The aim is to find the share of Ga replaced by In at which the lattice parameter b of Ga2S3 (Cc) reaches 6.85 Å, within 0.02 Å. This is determined by calculations with r2SCAN in VASP. Calculations are available only at the following settings: 0, 25, 50 and 75 %.

The first run, at 0 %, gives 6.45 Å. The first run used the extreme setting at one end of the available range, and its value was already too low. Only settings on one side of it could therefore raise the value, and the next run used 25 %, which gave 6.58 Å.

The linear estimate from the last two runs is about 77 %. The run is made at 75 %, the nearest available setting, and gives 6.86 Å. With 6.86 Å at 75 %, the target of 6.85 Å is met. In total, three runs were made.